HfCoNiSi2 (I-4m2): in-plane stress controlled by biaxial strain in the (001) plane

The question is which biaxial strain in the (001) plane gives HfCoNiSi2 (I-4m2) an in-plane stress of 2.14 GPa, allowing 0.50 GPa. It is settled by PET-OMat-S calculations in UPET 0.3.1. The data cover the settings -2.4, -1.2, +1.2 and +2.4 % and no others.

The search begins at +2.4 %, with a result of 4.27 GPa. Given that more stretching needs more tensile stress, and that the present result is too high, the search continues with +1.2 %. The value there is 2.45 GPa. Here the result is close enough to 2.14 GPa to fall within the tolerance, which ends the search.